I want to find the thickness of a film with (10-10) faces at which ScCuSi (P-62m) has a density of states near the Fermi level of 0.427 states/eV per atom, within 0.010 states/eV per atom. For this, I run r2SCAN calculations in the unnamed code. I took the crystal structures from a previous relaxation with PBEsol. My calculations are restricted to the settings 5.5, 11, 16.4 and 21.9 Å, so I cannot evaluate any value in between.

I begin with a run at 11 Å and obtain 0.252 states/eV per atom.

This is too low. With only one run, I cannot tell which way to go, so I try 21.9 Å next. It gives 0.224 states/eV per atom.

Since the last step moved away from the target, I turn to 5.5 Å. The result is 0.432 states/eV per atom.

The result lies within the tolerance. I end the search after three runs.

The table below lists all runs described above, in the order in which I made them.

| thickness (Å) | DOS within 0.2 eV of the Fermi level (states/eV per atom) |
|---|---|
| 11 | 0.252 |
| 21.9 | 0.224 |
| 5.5 | 0.432 |